Which of 15 crystals that contain titanium has a mean nearest-neighbour distance of 2.2238 Å, within 0.0300 Å? We calculate the mean nearest-neighbour distance one candidate at a time with rev-vdW-DF2 in VASP. We start from the mean atomic mass, already known for all candidates:

```
candidate           mean atomic mass (u)
Ti2CuMo (P4/mmm)                    63.8
Ti3WTe6Se2 (P3m1)                  104.2
TiWSe4 (P-6m2)                      91.3
TiSe3 (P2_1/m)                      71.2
Ti2Sn3Se5S5 (Cm)                    67.1
TiSn2Te6 (C2/m)                    116.8
TiZnAs2S8 (C2)                      43.3
MgTiO3 (R-3)                        24.0
TiReTe2S2 (P3m1)                    92.2
TiCrCl6 (R3)                        39.1
BaTiO3 (P4mm)                       46.6
TiSn2Se4S2 (P-3m1)                  73.9
TiTe2 (R3m)                        101.0
TiNiBr2O2 (Pmm2)                    49.7
Ti2WMoS8 (Pm)                       52.7
```

For crystals that contain titanium, earlier results link a higher mean atomic mass to a larger mean nearest-neighbour distance in most cases, and we pick candidates accordingly. We start with TiSn2Te6, which gives 2.8697 Å. We need a lower result, so we take Ti2WMoS8, with a lower mean atomic mass of 52.7 u. The calculation gives 2.4182 Å. Fitting a straight line to the last two results gives about 25.1 u for the mean atomic mass. The closest candidate left is MgTiO3 (24.0 u), which yields 1.9084 Å. From the last two points, a straight line gave about 41.8 u for the mean atomic mass at the target. TiZnAs2S8, with 43.3 u, was nearest among those left and gave 2.2284 Å. That makes this crystal the one we want, and we stop here.